We want the thickness of a film with (110) faces at which CaC2 (I4/mmm) has a minimum direct gap of 2.025 eV, within 0.020 eV. To find it, runs are made with r2SCAN in VASP. A run may be requested at 8.1, 10.8, 13.5 and 16.2 Å, but not at any other setting.

Starting at 10.8 Å, we obtain 2.146 eV. Too high, then. Since one run alone does not indicate the direction, we make a second at 13.5 Å and obtain 2.017 eV. That is close enough to the target to count, and the search ends here.